The share of Ge replaced by Si that gives Ge (diamond) a chosen mean nearest-neighbour distance

The task is to find a share of Ge replaced by Si for Ge (diamond). At that share of Ge replaced by Si, the mean nearest-neighbour distance should be 2.456 Å, within 0.005 Å. Calculations with PBEsol in VASP 6.6.1 answer this. The settings at which a calculation may be performed are restricted to 0, 37.5, 50, 87.5 and 100 %.

The first run is at 100 %. It gives 2.354 Å. The first value was too low. It came from a setting at the end of the range. Every other setting lies on the same side. We try 87.5 % and get 2.361 Å. The result came closer to the target. The next run moves further, to 37.5 %. It yields 2.408 Å. The value moved toward the target. It did not reach it. A run at 0 %, further in the same direction, gives 2.456 Å. The target is 2.456 Å, and this is within the tolerance. We stop here.